## A target maximum zone-centre phonon frequency without LO shift and where to find it among crystals of four elements

Here 8 crystals of four elements are checked one at a time for a maximum zone-centre phonon frequency without LO shift of 396.34 cm⁻¹, to within 20.00 cm⁻¹, using MACE-MPA-0+D3(BJ) in MACE.

Earlier calculations give the volume per atom for each candidate:

```
candidate    structure  volume per atom (Å³)
Bi5SbTe8Se          Cm                32.936
BiSb3Te4Se2         Cm                30.480
Al4SbAsP2        P-42m                22.590
Mg4TiSnO8         P2/m                10.807
HfSi4GeO12          C2                13.966
Sr2ZrTiO6         Amm2                13.283
GeSnSe2S2           Pm                22.521
ZrHfPb2O6           Pm                14.654
```

We can use a trend seen before in crystals of four elements: a larger volume per atom mostly comes with a lower maximum zone-centre phonon frequency without LO shift. It points to the next candidate.

We start with ZrHfPb2O6 and get 725.87 cm⁻¹. The last result sits above the target. Next comes Al4SbAsP2, with its larger volume per atom of 22.590 Å³, and it gives 391.26 cm⁻¹. Found it after two runs. The search ends.